### Screening of films that contain germanium for a chosen ionisation energy

Which of 12 films that contain germanium has an ionisation energy of 6.647 eV, within 0.100 eV? To answer this, the ionisation energy was calculated for one candidate at a time with PBEsol in GPAW. For reference, the table below lists the mean nearest-neighbour distance of all candidates, taken from earlier calculations.

| candidate | crystal structure | film | mean nearest-neighbour distance (Å) |
|---|---|---|---|
| Si2GeN4(010) | P2_1/m | 5.9 Å | 1.699 |
| Ge2TeSe(11-20) | R3m | 4.1 Å | 2.618 |
| Si3GeC2(110) | C222_1 | 9.1 Å | 2.006 |
| SiGeO4(001) | C2 | 19.0 Å | 1.666 |
| SiGe5C6(10-10) | P31m | 4.8 Å | 1.694 |
| TiGeO4(001) | P2_1/c | 7.4 Å | 1.848 |
| ScAuGe(11-20) | P6_3mc | 8.6 Å | 2.605 |
| Si2GeC(100) | Pmn2_1 | 6.6 Å | 1.980 |
| GeS(11-20) | R3m | 3.8 Å | 2.443 |
| PtGeO3(010) | Cc | 11.7 Å | 1.891 |
| ZrGeO4(010) | Cmmm | 6.7 Å | 1.912 |
| Si6GeC(010) | Cm | 3.7 Å | 2.062 |

Since, for films that contain germanium, a larger mean nearest-neighbour distance has mostly been found together with a lower ionisation energy, this trend served as a guide for the choice.

Calculation starts with Si3GeC2(110), which gives 4.684 eV.

Below target. Next is SiGeO4(001), chosen for its smaller mean nearest-neighbour distance (1.666 Å), with the result 8.281 eV.

A straight line through the last two results puts the target at a mean nearest-neighbour distance of about 1.820 Å. Of the remaining candidates, TiGeO4(001) comes nearest (1.848 Å) and gives 6.679 eV.

The search thus ends with this crystal, which meets the target within the tolerance.